Here we look for a crystal with a mean nearest-neighbour distance of 2.35 Å, within 0.02 Å, among 9 crystals of space group R-3m. One candidate at a time is calculated with PET-MAD-S 1.6 using UPET 0.3.1. The mean atomic mass of each candidate is already known, as listed in the table below.

| candidate | mean atomic mass (u) |
|---|---|
| MgAu4S6 | 91 |
| CuBiBr4 | 99 |
| Li4AgCl5 | 31 |
| W2Mo5 | 121 |
| KRhO2 | 44 |
| ScHfH4 | 38 |
| CoPdSi4 | 46 |
| NaRhO2 | 39 |
| LiRhO2 | 35 |

Among crystals of space group R-3m, those with a higher mean atomic mass have mostly shown a larger mean nearest-neighbour distance in earlier results. That rule guides the choice here.

We begin with NaRhO2. Its calculated mean nearest-neighbour distance is 2.14 Å. Because the result is too low, we choose CoPdSi4, whose mean atomic mass of 46 u is higher. Its result is 2.34 Å. This is the crystal we were looking for, so the search is finished.